**Selecting among crystals that contain oxygen by band gap**

Which of 13 crystals that contain oxygen has a band gap of 2.53 eV, within 0.30 eV? The band gap is determined for one candidate at a time with VASP using HSE06. The geometries entering these calculations stem from an earlier relaxation with PBEsol.

The following table records the mean atomic mass, already known for every candidate.

```json
[
  {"candidate": "SiO2", "structure": "I4_1/amd", "mean atomic mass (u)": 20.0},
  {"candidate": "VAlO4", "structure": "P-42_1m", "mean atomic mass (u)": 23.7},
  {"candidate": "YPO4", "structure": "I4_1/amd", "mean atomic mass (u)": 30.6},
  {"candidate": "ScAl2InO6", "structure": "P2_1/c", "mean atomic mass (u)": 31.0},
  {"candidate": "NbWO5", "structure": "Pmmm", "mean atomic mass (u)": 51.0},
  {"candidate": "GeSiO3", "structure": "cubic perovskite", "mean atomic mass (u)": 29.7},
  {"candidate": "KLaTi2O6", "structure": "P4/mmm", "mean atomic mass (u)": 37.0},
  {"candidate": "Ta2O5", "structure": "Pmm2", "mean atomic mass (u)": 63.1},
  {"candidate": "HgO", "structure": "P3_221", "mean atomic mass (u)": 108.3},
  {"candidate": "In2O3", "structure": "C2/m", "mean atomic mass (u)": 55.5},
  {"candidate": "Sr2ZrTiO6", "structure": "Fm-3m", "mean atomic mass (u)": 41.0},
  {"candidate": "KLaTi2O6", "structure": "I-42m", "mean atomic mass (u)": 37.0},
  {"candidate": "HfCdCuSnO6", "structure": "R3", "mean atomic mass (u)": 56.9}
]
```

The choice of candidates was guided by earlier results for crystals that contain oxygen, in which a higher mean atomic mass is mostly accompanied by a smaller band gap. KLaTi2O6 (P4/mmm) is taken as the first candidate and yields 3.28 eV. Too high a result leads next to Sr2ZrTiO6, whose mean atomic mass of 41.0 u is higher, and the calculation gives 3.96 eV. The value for Sr2ZrTiO6 departs from the target rather than approaching it, a reminder that the mean atomic mass is not the only factor involved. Because the last value is too high, In2O3 is chosen next for its higher mean atomic mass of 55.5 u, yielding 2.50 eV. This crystal is therefore the one that was sought, and the search ended there.